## Finding the right density of states near the Fermi level among films that contain molybdenum

We have 10 films that contain molybdenum to choose from. We want one with a density of states near the Fermi level of 0.529 states/eV per atom, give or take 0.020 states/eV per atom. Each candidate is calculated in turn with PBEsol in GPAW 26.7.0.

From earlier calculations, each candidate has a known mean nearest-neighbour distance. The table collects them.

| candidate | crystal structure | film | mean nearest-neighbour distance (Å) |
|---|---|---|---|
| ZrTiMo2C4(010) | C2/m | 4.6 Å | 2.07 |
| W2MoSi4Ge2(010) | C2/m | 9.1 Å | 2.54 |
| NbMoB4(11-20) | P6/mmm | 6.2 Å | 1.94 |
| WMo(110) | CsCl type | 17.8 Å | 2.68 |
| TaMo(100) | Cmmm | 9.6 Å | 2.67 |
| HfNb2MoC4(010) | C2/m | 6.3 Å | 2.09 |
| WMo2(001) | I4/mmm | 14.1 Å | 2.67 |
| PtMo(001) | Pmma | 4.9 Å | 2.69 |
| Mo6C5(110) | C2/m | 4.4 Å | 2.02 |
| W2MoSi6(100) | C2/m | 5.9 Å | 2.43 |

We can lean on earlier results for films that contain molybdenum. In those, crystals with a larger mean nearest-neighbour distance mostly had a higher density of states near the Fermi level. The choice follows this trend. Our first calculation is for TaMo(100). It gives 1.237 states/eV per atom. The result is too high. We move to a smaller mean nearest-neighbour distance and take NbMoB4(11-20) (1.94 Å). It gives 0.261 states/eV per atom. A straight line through the last two results puts the target at a mean nearest-neighbour distance of about 2.14 Å. Of the crystals left, HfNb2MoC4(010) comes nearest, at 2.09 Å. It gives 0.432 states/eV per atom. We are below the target. So we look for a larger mean nearest-neighbour distance. W2MoSi6(100), at 2.43 Å, gives 0.471 states/eV per atom. The result is too low. We move to a larger mean nearest-neighbour distance and take W2MoSi4Ge2(010) (2.54 Å). It gives 0.537 states/eV per atom. So the search ends here, after five runs. This is the crystal we wanted.